# Adjusting the biaxial strain in the (100) plane to reach a set mean nearest-neighbour distance in HfTa3C4 (C2/m)

Using PBEsol in VASP, we determined the biaxial strain in the (100) plane required for the mean nearest-neighbour distance of HfTa3C4 (C2/m) to equal 2.241 Å within 0.002 Å. Runs are available at -2, -1, 0, +1 and +2 % and at no other settings.

The first calculation, at -1 %, gave 2.217 Å. The current result was too low, and given that stretching a crystal usually moves its atoms apart, the appropriate next setting was 0 %. This run returned 2.225 Å. A straight line through the last two points reaches the target at about +2.0 %. The nearest available setting is +2 %, which gave 2.242 Å. With this value inside the tolerance, the search was concluded.